**Choosing the pressure for RuAs2 (Pnnm) to reach a set lattice parameter b**

This search looks for the pressure that brings the lattice parameter b of RuAs2 (Pnnm) to 6.05 Å, with a tolerance of 0.01 Å, using MACE-MPA-0 calculations run in MACE. We were able to run the calculations at 0, 4, 8 and 16 GPa, and at no other settings.

At 0 GPa, the starting point, the result is 6.17 Å. With the value too high, the choice of the next setting follows from the fact that pressure usually shortens the lattice parameters. Accordingly, 4 GPa is tried next, and it yields 6.13 Å. Going further in the same direction, to 16 GPa, gives 6.05 Å. This is within the tolerance, so 16 GPa is the answer, with a value of 6.05 Å.

The runs are gathered below in the order they were performed.

| pressure (GPa) | b (Å) |
|---|---|
| 0 | 6.17 |
| 4 | 6.13 |
| 16 | 6.05 |